Search among 11 crystals of four elements for one with a density of 4.1 g/cm³, with a tolerance of 0.1 g/cm³. The density of each candidate is calculated in turn, with PBE in Quantum ESPRESSO 7.5.

For guidance, the table gives the known mean atomic mass of every candidate.

| candidate | mean atomic mass (u) |
|---|---|
| CaZnC2O6 (R-3) | 22.5 |
| ZrTiCS (R3m) | 45.8 |
| Hf2Ti3Nb3Si8 (Pmm2) | 62.7 |
| LaY2ScO6 (R3) | 45.8 |
| Ga2In2AsP3 (Amm2) | 67.1 |
| Ba3Ti2SnO9 (Cmmm) | 51.4 |
| Ca2TiMoO6 (Fm-3m) | 32.0 |
| BaMnPbBi (Imm2) | 152.1 |
| Li2NbVO6 (R-3) | 25.4 |
| LiHf2AlO6 (Pmm2) | 48.7 |
| Al2GaAs2P (Imm2) | 50.8 |

For crystals of four elements, past results show a higher mean atomic mass usually together with a higher density. Candidates are picked accordingly.

The search starts with Hf2Ti3Nb3Si8, whose density comes out at 6.5 g/cm³.

The result lies above the target, so the search moves to a lower mean atomic mass. CaZnC2O6, at 22.5 u, gives 3.4 g/cm³.

A linear estimate from the last two results places the target near a mean atomic mass of 31.6 u. The closest remaining candidate is Ca2TiMoO6 (32.0 u), which gives 4.4 g/cm³.

The linear estimate from the last two results is a mean atomic mass of about 29.1 u. Of the crystals left, Li2NbVO6, at 25.4 u, is nearest, and it gives 4.2 g/cm³.

Li2NbVO6 meets the target with 4.2 g/cm³, after four runs.